# The biaxial strain in the (0001) plane that gives LaCuO2 (R-3m) a chosen density

The task is to find a biaxial strain in the (0001) plane for LaCuO2 (R-3m). At that biaxial strain in the (0001) plane, the density should be 5.120 g/cm³, within 0.020 g/cm³. Calculations with rev-vdW-DF2 in CP2K 2026.2 answer this. The settings at which a calculation may be performed are restricted to -2.4, -1.2, 0, +1.2 and +2.4 %.

The first run is at 0 %. It gives 5.281 g/cm³.

So far the result was too high. It is known that stretching a crystal usually lowers its density. That pointed to +2.4 % as the next setting. The run gave 5.130 g/cm³. This is within the tolerance. The search ends here.